This page records a search among 13 crystals that contain niobium for a density of states near the Fermi level of 0.66 states/eV per atom (tolerance 0.03 states/eV per atom). Each candidate was calculated individually with RPBE as implemented in Elk 10.4.9. Before these calculations, all structures were relaxed with PBE.

The mean atomic mass is available for all candidates and is tabulated here.

| candidate | structure | mean atomic mass (u) |
|---|---|---|
| NbAlCo2 | P4/mmm | 59 |
| NbMoN2 | P-3m1 | 54 |
| Nb2W | P-3m1 | 123 |
| Zr3NbN4 | Cmmm | 53 |
| NbSi2 | I4/mmm | 50 |
| NbAl | R-3m | 60 |
| TiNbC2 | R-3m | 41 |
| NbCo2 | cubic Laves | 70 |
| TiNbCo2 | P4/mmm | 65 |
| NbRuB | P-62m | 68 |
| NbGe2 | I4/mmm | 79 |
| NbGaCo2 | P4/mmm | 70 |
| TiNbGe2 | Pmm2 | 72 |

For crystals that contain niobium, earlier results indicate that the density of states near the Fermi level is mostly higher where the mean atomic mass is higher. The choice of candidates follows this tendency. The first candidate is Zr3NbN4, whose density of states near the Fermi level comes out as 0.39 states/eV per atom. The next candidate is NbRuB, selected for its higher mean atomic mass of 68 u, since the previous value was too low. Its result is 0.65 states/eV per atom. Since the value is within the tolerance, this crystal is identified as the one sought, and no further candidates need to be examined.